The question here is simple: which biaxial strain in the (001) plane gives Zr2CuSb3 (P-4m2) a volume per atom of 21.92 Å³, to within 0.04 Å³? We answer it step by step with PBEsol calculations in VASP 6.6.1. Only the following settings are available for the runs: -1, 0, +1 and +2 %.

We begin at −1 %, which gives 21.20 Å³. So far the value is too low. Since stretching a crystal usually gives it more volume, the next setting to try is 0 %, which gives 21.44 Å³.

Fitting a straight line to the last two runs puts the target at about +2.0 %. Running at the nearest available setting, +2 %, we obtain 21.93 Å³. This is near enough to 21.92 Å³, so we stop after three runs.

The runs discussed above are collected in the table below, in the order in which they were carried out.

| strain (%) | volume per atom (Å³) |
|---|---|
| −1 | 21.20 |
| 0 | 21.44 |
| 2 | 21.93 |